Task: find the biaxial strain in the (10-10) plane at which the strain normal to the plane of AlGa2InO6 (P-3m1) reached −1.5 %, within 0.2 %. Calculations were run with PBE in CP2K. Runs were possible only at -1.5, -0.75, +0.75 and +1.5 %.

The series began at +0.75 %, with a result of −0.8 %. The value so far was too high. Since a crystal that is stretched in a plane usually gets thinner across it, the next run used +1.5 %, on the side this pointed to, and gave −1.6 %.

The result lay within the tolerance, so the search stopped there. By interpolation between the runs, the setting for exactly −1.5 % was about +1.406 %.